### Screening crystals of space group Cmmm that contain oxygen by net spin moment per atom

Which of 12 crystals of space group Cmmm that contain oxygen has a net spin moment per atom of 0.24 μB, within 0.01 μB? We calculate the net spin moment per atom for one candidate at a time with LDA in VASP 6.6.1. From earlier calculations, the candidates have these mean nearest-neighbour distances:

| candidate | mean nearest-neighbour distance (Å) |
|---|---|
| Hf2VWO8 | 1.9673 |
| MnSnO4 | 1.9014 |
| Hf2WMoO8 | 1.9936 |
| MoSnO4 | 2.0079 |
| InMoO4 | 1.9633 |
| HfTi2VO8 | 1.9274 |
| VMnO4 | 1.8662 |
| MnMoO4 | 1.8831 |
| MnGeO4 | 1.8637 |
| Sr2CaRu3O9 | 2.0706 |
| VCrO4 | 1.8818 |
| HfV2WO8 | 1.9461 |

Earlier results on crystals of space group Cmmm that contain oxygen show mean nearest-neighbour distance and net spin moment per atom moving in opposite directions in most cases. So a larger mean nearest-neighbour distance points to a smaller net spin moment per atom.

1. We start with MnSnO4, which gives 0.50 μB.
2. The value is too high. Next comes MoSnO4, whose mean nearest-neighbour distance is larger, at 2.0079 Å. It gives 0.28 μB.
3. This lies above the target. We move to a larger mean nearest-neighbour distance and pick Sr2CaRu3O9 (2.0706 Å). It gives 0.15 μB.

The search ends without a match. By the results so far and the search rule, the wanted crystal should have a mean nearest-neighbour distance between 2.0079 Å and 2.0706 Å. No untried candidate lies in that range. The closest result was MoSnO4's, at 0.28 μB.